**Tuning the volume per atom of ScZnInO4 (R3m) by biaxial strain in the (0001) plane**

The aim was to find the biaxial strain in the (0001) plane at which ScZnInO4 (R3m) attained a volume per atom of 12.60 Å³ within 0.02 Å³. Calculations were performed with LDA in CP2K 2026.2. Only the settings 0, +1, +2 and +3 % were available for the calculations.

A first calculation was performed at +3 % and yielded 12.65 Å³. The value obtained so far was too high. Since stretching a crystal usually gives it more volume, the search moved to +1 %, which gave 12.41 Å³. The results at +1 % and +3 % bracketed the target. A run at +2 %, within this interval, gave 12.53 Å³. No setting satisfied the tolerance. The target of 12.60 Å³ fell between the results for +2 % and +3 %, which are neighbours among the available settings. +3 % gave the nearest value, 12.65 Å³. A straight-line interpolation between the two results reached the target at about +2.6 %.